The question was which of 12 crystals of space group Pmm2 that contain sulfur had a bulk modulus of 48.1 GPa, within 0.8 GPa. The bulk modulus was calculated for one candidate at a time with Stillinger-Weber in LAMMPS.

The volume per atom of each candidate, known from earlier calculations, was as follows.

| candidate | volume per atom (Å³) |
|---|---|
| ZnHg3Te3S | 30.0 |
| Zn2Cd2Te2SeS | 27.2 |
| Cd4Hg4Te6SeS | 31.8 |
| Zn4Te3S | 26.1 |
| Cd4Te3S | 31.5 |
| Cd3HgTe3S | 31.4 |
| Cd3HgSe2S2 | 26.3 |
| Zn2Hg2Te2SeS | 27.2 |
| ZnCd3SeS3 | 24.3 |
| Hg4TeSeS2 | 27.8 |
| Hg4Te3S | 31.2 |
| Cd4TeSe2S | 28.4 |

The choice of candidates followed earlier results for crystals of space group Pmm2 that contain sulfur, in which a larger volume per atom mostly came with a lower bulk modulus.

The first candidate was Cd3HgSe2S2, whose bulk modulus came out as 57.7 GPa. The value lay above the target, so Cd4TeSe2S, with a larger volume per atom (28.4 Å³), followed. It gave 51.1 GPa. From the last two results, a straight line gave a volume per atom of about 29.4 Å³ for the target. ZnHg3Te3S, at 30.0 Å³, was the nearest remaining crystal and gave 49.5 GPa. Taking a linear estimate through the two latest results, the target corresponded to a volume per atom of about 31.4 Å³. Cd3HgTe3S came nearest with 31.4 Å³ and gave 47.6 GPa. This crystal matched the target of 48.1 GPa, and the search was ended after four runs.